Calculations with PBE (VASP) were used to establish which biaxial strain in the (001) plane brings the strain normal to the plane of Ba2TiSnO6 (P4/mmm) to −0.5 %, with a tolerance of 0.1 %. Runs are restricted to -1.6, -0.8, +0.8 and +1.6 %.

The first run, at +1.6 %, gives −1.1 %. Given that a crystal that is stretched in a plane usually gets thinner across it, and that the value so far is too low, the next setting is +0.8 %. It gives −0.5 %. That is close enough to −0.5 %, and the search concludes after two runs.